### Selection of a crystal by net spin moment per atom from films with (001) faces

The aim is to find which of 10 films with (001) faces has a net spin moment per atom of 1.44 μB, within 0.06 μB. The net spin moment per atom is calculated with PBE in GPAW with local orbitals, one candidate at a time. From earlier calculations, the candidates have the following densities of states near the Fermi level.

```
candidate	crystal structure	film	DOS within 0.2 eV of the Fermi level (states/eV per atom)
Co3Se4(001)	C2/m	5.4 Å	0.88
Co2Ir(001)	C2/c	4.2 Å	1.27
Mn2As(001)	P4/nmm	12.6 Å	1.05
Fe2CuAuSb2(001)	–	8 Å, Sb at the surface	1.08
Fe2CuAuP2(001)	–	8 Å, P at the surface	1.14
MnSi(001)	P2_13	6.8 Å	0.60
Fe2CuAuBi2(001)	–	8 Å, Bi at the surface	1.09
GaMo4S8(001)	F-43m	14.7 Å	0.45
CoCu2(001)	I4/mmm	5.6 Å	0.91
Fe(001)	bcc	7.1 Å	1.09
```

In films with (001) faces, earlier results link a higher density of states near the Fermi level mostly to a larger net spin moment per atom. This trend guides which candidate comes next.

Co3Se4(001) comes first and gives 0.18 μB.

The result is too low. Next is Co2Ir(001), whose density of states near the Fermi level is higher (1.27 states/eV per atom), giving 1.42 μB.

The result is within tolerance, and the search ends with this crystal after two runs.